### Tuning the minimum optical phonon frequency of W2MoSi6 (C222) through the pressure

The target is a minimum optical phonon frequency of 149.7 cm⁻¹ for W2MoSi6 (C222). A deviation of up to 0.4 cm⁻¹ is acceptable. We change the pressure and calculate with PET-OMat-S+D3(BJ) in UPET 0.3.1. Only the following settings can be chosen for a run: 0, 2.5, 5 and 10 GPa.

At 5 GPa, the first calculation yields 151.9 cm⁻¹. We are too high. A single run cannot show the right direction. The second run, at 2.5 GPa, gives 149.9 cm⁻¹. This is within the tolerance. So the search stops here.